# Finding a crystal with the wanted maximum zone-centre phonon frequency without LO shift among crystals of space group P6_3/mmc

We search 10 crystals of space group P6_3/mmc for one with a maximum zone-centre phonon frequency without LO shift of 171.58 cm⁻¹, within 20.00 cm⁻¹, and calculate each candidate in turn with SevenNet-l3i5 in SevenNet 0.13.0.

The table lists the mean atomic mass of each candidate, which is already known.

\begin{tabular}{lr}
\hline
candidate & mean atomic mass (u) \\
\hline
SrAuBi & 164.5 \\
NaSmO2 & 51.3 \\
Ti3InN2 & 47.7 \\
SrRuO3 & 47.3 \\
Zn2AlInO5 & 39.2 \\
KSmO2 & 55.4 \\
Ta2Al3Ni & 83.6 \\
KMnI3 & 94.9 \\
LiSmO2 & 47.3 \\
KCuAs & 59.2 \\
\hline
\end{tabular}

For crystals of space group P6_3/mmc, earlier results link a higher mean atomic mass to a lower maximum zone-centre phonon frequency without LO shift in most cases, and we pick candidates accordingly.

The first candidate is Zn2AlInO5, and its maximum zone-centre phonon frequency without LO shift comes out as 646.52 cm⁻¹. We need a lower result, so we take KMnI3, with a higher mean atomic mass of 94.9 u. The calculation gives 165.99 cm⁻¹. That makes this crystal the one we want, and we stop here.